Which of these 15 crystals with the zinc-blende structure has a band gap of 1.024 eV, within 0.100 eV? The band gap is calculated with LAK in VASP 6.6.1, one candidate at a time.

Here is the volume per atom for each candidate, taken from earlier calculations.

```
candidate  volume per atom (Å³)
SiSn                     28.377
MgTe                     34.630
NaAs                     35.200
AlP                      20.768
AlAs                     23.547
HgS                      27.635
ScN                      14.942
BAs                      14.082
SiC                      10.407
SiGe                     22.152
ZnS                      20.437
TaGe                     25.810
CdSe                     30.263
BN                        5.964
CdTe                     37.474
```

Among crystals with the zinc-blende structure, a larger volume per atom has mostly gone with a smaller band gap in earlier results, and the search uses that as a guide.

1. Starting with SiGe, we get 1.181 eV.
2. Too high. We move to a larger volume per atom and try AlAs (23.547 Å³), which gives 2.194 eV.
3. The rule of thumb fails for AlAs, whose result is further from the target. So the volume per atom alone isn't enough, and the search continues. Since that is too high, we pick CdSe, whose volume per atom is larger at 30.263 Å³. Its result is 1.233 eV.
4. Going by a linear estimate through the last two results, the target needs a volume per atom of about 31.724 Å³. Next is MgTe, closest at 34.630 Å³, which gives 3.205 eV.
5. With MgTe, the result moved away from the target instead of toward it. The volume per atom isn't all that counts, so we go on with the search. Since that is too high, we pick CdTe, whose volume per atom is larger at 37.474 Å³. Its result is 1.118 eV.

This crystal is the one we were after, and the search ends.